Determination of the pressure at which Ga6In2Se5S3 (P3m1) attains a specified volume per atom

At what pressure does the volume per atom of Ga6In2Se5S3 (P3m1) reach 23.988 Å³, within 0.070 Å³? Calculations with PBE+D3(BJ) in GPAW 26.7.0 are used to answer this. The available runs are limited to the settings 0, 0.5, 1 and 1.5 GPa.

A first run at 1.5 GPa gives 23.550 Å³.

The last value was too low, and pressure lowers the volume per atom. Accordingly, 1 GPa is tried next and yields 23.849 Å³.

The change was in the right direction but too small, and 0 GPa, further along, is tried next, giving 24.586 Å³.

The results at 0 GPa and 1 GPa lie on either side of the target. A run at the intermediate setting 0.5 GPa gives 24.188 Å³.

The target of 23.988 Å³ lies between the results for 0.5 GPa and 1 GPa, which are neighbouring settings, but neither falls within the tolerance. The closer of the two is 1 GPa, at 23.849 Å³. A linear interpolation between them reaches the target at about 0.79 GPa.